# Tuning the volume per atom of MoB2 (P6_3/mmc) by pressure

The target is a volume per atom of 8.78 Å³ for MoB2 (P6_3/mmc), with an accepted deviation of 0.02 Å³. The required pressure is found from a series of PBE calculations in CP2K. Only the settings 0, 4, 8 and 16 GPa are available for runs.

The first run is made at 0 GPa and gives 9.23 Å³.

The value obtained so far is too high. Since pressure lowers the volume per atom, the next run is made with 8 GPa, which gives 9.00 Å³.

From a linear estimate based on the last two results, the target is expected near 15.7 GPa. The closest setting that can be used is 16 GPa, where 8.79 Å³ is obtained.

The search therefore ends, the target of 8.78 Å³ having been reached within the tolerance after three runs.